Tuning CdF2 (fluorite) to a chosen shortest interatomic distance by varying the isotropic strain

Using the unnamed code with PBE, we search for the isotropic strain at which CdF2 (fluorite) has a shortest interatomic distance of 2.397 Å, to within 0.004 Å. Runs can be done at 0, +0.5, +1, +1.5, +2 and +3 %, but not at any setting in between or beyond.

A first calculation at 0 % yields 2.374 Å. Physics helps here: stretching the lattice lengthens the bonds. As the current value is too low, we move to +0.5 %. The result is 2.385 Å.

A linear estimate from the last two runs points to about +1.05 %. We use +1 %, the nearest setting we can run, and obtain 2.397 Å. The run at +1 % gives 2.397 Å, which meets the target, so we stop after three runs.